Sought here is the pressure that gives MoS2 (P6_3/mmc) a mean nearest-neighbour distance of 2.3853 Å within 0.0007 Å. The values come from PBE+D3(BJ) in GPAW. At settings other than 0, 1.5, 3 and 4.5 GPa, no runs can be done.

A first calculation at 0 GPa returns 2.3993 Å. The value so far is too high. Since pressure usually brings the atoms closer together, the next run moves to 3 GPa, which gives 2.3893 Å.

By a linear estimate, the target lies at about 4.2 GPa. Running at the nearest setting, 4.5 GPa, yields 2.3848 Å. This falls within the tolerance, so the search for 2.3853 Å ends with three runs.